Here we're looking for the thickness of a film with (001) faces that gives Ag (fcc) a mean nearest-neighbour distance of 2.8348 Å, within 0.0020 Å. The calculations are done with PET-OMAD-S in UPET. We can only run it at 4, 8, 12 and 16 Å, so those are the settings to pick from.

We start at 4 Å and get 2.8142 Å. Too low on the first try, and that was at the end of the range, so there is nothing further in that direction. We go to 8 Å, which comes out at 2.8356 Å. This result meets the target within the tolerance, and with two runs made, we're finished.